Here the goal is a density of 2.781 g/cm³ for KNbF6 (P4_2/mcm), to within 0.007 g/cm³, by adjusting the biaxial strain in the (001) plane. I did the calculations with PET-OMat-S in UPET 0.3.1. Keep in mind that I can only compute at -1, 0, +1 and +2 %.

At −1 % the first calculation gives 2.855 g/cm³.

At this point the value is too high. Since stretching a crystal usually lowers its density, I moved to +1 %, which gave 2.796 g/cm³.

That step went the right way but not far enough, so I went further, to +2 %. It gives 2.762 g/cm³.

Neither +1 % nor +2 % is within the tolerance, although 2.781 g/cm³ lies between their results and there is no setting in between. +1 % is the closest, giving 2.796 g/cm³. Linear interpolation gives about +1.4 % for the target.